Screening crystals that contain oxygen for a target density

Which of the 10 crystals that contain oxygen reaches a density of 5.7 g/cm³, within 0.1 g/cm³? We answer this by calculating candidates one at a time with PET-OMat-S in UPET. Below is the mean atomic mass of each candidate, which is available before any of the new calculations.

```
candidate,mean atomic mass (u)
Ti2NbVO8 (C222),30.63
VPb2AsO6 (P4/mmm),63.63
TiRuBi2O6 (Pmm2),66.29
HfTi2VO8 (P-4m2),37.76
MnIn2O4 (spinel),49.80
Y2VCrO6 (P4/mmm),37.67
TiSnO4 (P-42_1m),38.43
HfNb2WO8 (Pmmm),56.34
HfSnS3O (Cm),68.23
SiGeO4 (P-42_1m),27.45
```

Among crystals that contain oxygen, a higher mean atomic mass has mostly gone together with a higher density in earlier results. That trend helps decide which candidate to try next.

1. Our first calculation was for Ti2NbVO8. Its density is 4.1 g/cm³.
2. This falls short of the target. A candidate with a higher mean atomic mass is needed, and MnIn2O4, with a mean atomic mass of 49.80 u, gives 6.0 g/cm³.
3. That is too high, so the next candidate should have a lower mean atomic mass. We chose TiSnO4, whose mean atomic mass is 38.43 u, and it gives 5.5 g/cm³.

The search has ended without a match. Taken together, the results so far and the rule that guided the search place the wanted crystal at mean atomic mass between 38.43 u and 49.80 u, but none of the untried candidates falls in that range. The nearest result came from TiSnO4, at 5.5 g/cm³.